### Finding a suitable band gap among crystals of space group Imm2

This page records a search among 10 crystals of space group Imm2 for a band gap of 0.99 eV (tolerance 0.10 eV). Each candidate was calculated individually with HSE06@PBE as implemented in GPAW. The geometries were taken from an earlier relaxation performed with PBEsol.

Each candidate is listed below together with its known mean atomic mass.

| candidate | mean atomic mass (u) |
|---|---|
| BaSn2PbO6 | 67.8 |
| LuGaO3 | 58.5 |
| CsRbGa2BrCl5 | 61.5 |
| GaB2Sb2As | 68.3 |
| Al3Ga2P5 | 37.5 |
| In2B3N5 | 33.2 |
| Mg2Zn2SiGeO8 | 29.1 |
| SnSiO4 | 35.1 |
| AlGa4As5 | 68.0 |
| Ga2BP3 | 40.5 |

Among crystals of space group Imm2, a higher mean atomic mass has in earlier results mostly gone together with a smaller band gap, and the search makes use of this. Starting with Al3Ga2P5, the result is 2.29 eV. As the result exceeds the target, the search moves to a higher mean atomic mass. The next candidate, LuGaO3 (58.5 u), yields 5.09 eV. With LuGaO3, the result departed from the target despite the rule of thumb. Other factors besides the mean atomic mass evidently play a part, and the search goes on. To lower the result, a candidate with a higher mean atomic mass is needed. AlGa4As5, at 68.0 u, gives 1.40 eV. The next candidate is GaB2Sb2As, selected for its higher mean atomic mass of 68.3 u, since the previous value was too high. Its result is 0.95 eV. This crystal meets the target within the tolerance and is the one sought.